**Finding the biaxial strain in the (0001) plane at which SiGe3Sn2 (P3m1) reaches a target density**

We look for the biaxial strain in the (0001) plane at which SiGe3Sn2 (P3m1) has a density of 5.14 g/cm³. A difference of 0.01 g/cm³ is allowed. The runs use GFN1-xTB in tblite 0.8.0. The available settings are -1.5, -0.75, 0, +0.75 and +1.5 %. Runs at any other setting are not possible.

At +0.75 %, the first run gives 4.99 g/cm³. With the value too low, and knowing that stretching a crystal usually lowers its density, we choose 0 %. This run gives 5.04 g/cm³. We draw a straight line through the last two results. It meets the target near −1.50 %. We run at −1.5 %, the closest setting, and get 5.14 g/cm³. The result lies within the tolerance of the target value. We stop.